Determination of the pressure that gives Li2AuSn (F-43m) a specified Fermi velocity

The objective is a Fermi velocity of 10.661 ×10⁵ m/s for Li2AuSn (F-43m), to within 0.030 ×10⁵ m/s, by adjusting the pressure. Each run is an optB88-vdW calculation in SIESTA 5.4.2. Calculations are available only at the following settings: 0, 1.5, 3, 4.5 and 6 GPa.

An initial run is made at 0 GPa and gives 10.247 ×10⁵ m/s.

The first run, at the extreme setting, fell short of the target. The search is thus confined to one side, and the next run, at 1.5 GPa, gives 10.433 ×10⁵ m/s.

Drawing a straight line through the two most recent results gives an estimate of about 3.3 GPa. At 3 GPa, the nearest setting available, the value is 10.605 ×10⁵ m/s.

The previous step moved toward the target without reaching it. A run further on, at 4.5 GPa, yields 10.741 ×10⁵ m/s.

No setting is found. The target of 10.661 ×10⁵ m/s falls between the results of 3 GPa and 4.5 GPa, which are adjacent settings, and neither is within the tolerance. The result for 3 GPa, 10.605 ×10⁵ m/s, is the closer of the two. Linear interpolation gives about 3.6 GPa as the setting that would meet the target.